Calculations with PET-OMAD-S in UPET 0.3.1 are run on 14 crystals with the half-Heusler structure, one after the other, until one has a Grüneisen parameter of 1.51 within 0.03.

The following table gives the Debye temperature of every candidate. The values come from earlier calculations.

```
candidate  elastic Debye temperature (K)
LiHgP                              261.8
NbCoSb                             300.2
TiRhSb                             318.6
TiNiSn                             393.3
TiPtSn                             286.8
LiMgN                              873.1
ZrPdGe                             298.9
MgPdSb                             248.1
VFeSb                              312.2
VRuSi                              331.9
LuAuSn                             211.8
TiNiGe                             472.5
CaAuAs                             171.2
YPdBi                              242.2
```

The choice is guided by earlier results for crystals with the half-Heusler structure. In these, the Grüneisen parameter is mostly smaller where the Debye temperature is higher. A first calculation on VRuSi gives 1.98. The result exceeds the target. We move to TiNiGe, with a higher Debye temperature of 472.5 K, and get 1.49. This is the crystal sought. The search ends after two runs.